### Identification of a crystal with a prescribed mean nearest-neighbour distance among crystals of space group P-3m1 that contain copper

The task is to identify which of 10 crystals of space group P-3m1 that contain copper has a mean nearest-neighbour distance of 2.573 Å within 0.009 Å. Candidates are calculated one after another with PET-OMat-S, using UPET 0.3.1.

The candidates are listed below together with their mean atomic masses, which are known in advance.

| candidate | mean atomic mass (u) |
|---|---|
| Sc3CoCu2 | 53 |
| Al3NiCu2 | 44 |
| CuAu2Pt3Sn6 | 146 |
| MnCuTe2 | 93 |
| Al2Cu | 39 |
| Cu5AuSn6 | 102 |
| CuAuSn2 | 124 |
| Mn9Cu3CN2 | 48 |
| Al6Cu2Pt | 54 |
| Ni2CuAuSn2 | 103 |

In earlier results for crystals of space group P-3m1 that contain copper, the mean atomic mass and the mean nearest-neighbour distance mostly increase together. This relation, limited to crystals of space group P-3m1 that contain copper, served as a guide in the search.

1. The search is started with Sc3CoCu2, which gives 2.739 Å.
2. This result is too high, so a crystal with a lower mean atomic mass is taken next: Al2Cu, with a mean atomic mass of 39 u. It gives 2.574 Å.

This crystal is thus the one sought, and no further candidates were calculated. In total, two runs were made.